**Crystals of two elements: selection by maximum zone-centre phonon frequency without LO shift**

Calculations with PET-OMat-S in UPET are made for one candidate after another, to find which of 14 crystals of two elements has a maximum zone-centre phonon frequency without LO shift of 1125.1 cm⁻¹ within 30.0 cm⁻¹.

The table below gives the known mean atomic mass of every candidate.

```
candidate             mean atomic mass (u)
SiO2 (P3_221)                           20
Ta6W (Fmmm)                            181
Mn2Fe3 (C2/m)                           55
Al4In (R-3m)                            45
Ge3N4 (P31c)                            39
La2Mg17 (R-3m)                          36
MnP4 (I4/mmm)                           36
Ir3Ru4 (R-3m)                          140
Co9Pd (Amm2)                            64
Si5Ge3 (Pmm2)                           45
Mg2Pt (antifluorite)                    81
FeAg3 (Cu3Au type)                      95
ScS (rock salt)                         39
TaMo2 (CdI2 type)                      124
```

For crystals of two elements, previous results indicate that the maximum zone-centre phonon frequency without LO shift is mostly lower where the mean atomic mass is higher. Candidates are chosen accordingly. The first candidate is TaMo2, whose maximum zone-centre phonon frequency without LO shift comes out as 217.3 cm⁻¹. This is too low, so a crystal with a lower mean atomic mass is taken next: SiO2, whose mean atomic mass is 20 u. It gives 1134.1 cm⁻¹. With the target at 1125.1 cm⁻¹, this result is close enough, and the search concludes with this crystal.